This search targets a density of 6.13 g/cm³, within 0.02 g/cm³, for Nb3ReSe4S4 (P3m1), varying the biaxial strain in the (0001) plane. All runs use r2SCAN+D3(BJ) in VASP 6.6.1. Runs can be performed at -2, -1, 0, +1 and +2 %, and at no other setting.

Run 1 is made at 0 % and gives 6.20 g/cm³. It is known that stretching a crystal usually lowers its density. As the value was too high, the search moved to +2 %, and the result was 5.99 g/cm³.

The linear estimate from the last two runs is about +0.7 %. The run is made at +1 %, the nearest available setting, and gives 6.09 g/cm³. The target of 6.13 g/cm³ falls between the results for 0 % and +1 %, which are neighbouring settings. Both results miss it by more than the tolerance. The nearest is +1 %, which gives 6.09 g/cm³. On a straight line between the two, the target corresponds to roughly +0.6 %.

All runs are collected in the following table in the order of execution.

```
strain (%)  density (g/cm³)
0                      6.20
2                      5.99
1                      6.09
```